Which of 8 crystals of space group C2/c had a lattice parameter c of 6.413 Å, within 0.080 Å? The lattice parameter c was calculated for one candidate at a time with revPBE in SIESTA. The mean atomic mass was already known for every candidate, as the table below lists.

| candidate | mean atomic mass (u) |
|---|---|
| Cr2F5 | 28.4 |
| PtRu2 | 132.4 |
| RhRu2 | 101.7 |
| CrSeO4 | 32.5 |
| Cu2PbO2 | 73.3 |
| NaBiO2 | 66.0 |
| Ag2PbO2 | 91.0 |
| CaAg2O2 | 57.6 |

Previous calculations on crystals of space group C2/c had shown a tendency for the lattice parameter c to be smaller when the mean atomic mass was higher. That tendency guided which candidate came next.

The first candidate was Cr2F5, with a lattice parameter c of 7.249 Å. With the result too high, the next pick was CaAg2O2, whose mean atomic mass was higher at 57.6 u. It gave 6.466 Å. With that result, the search had found its crystal after two runs.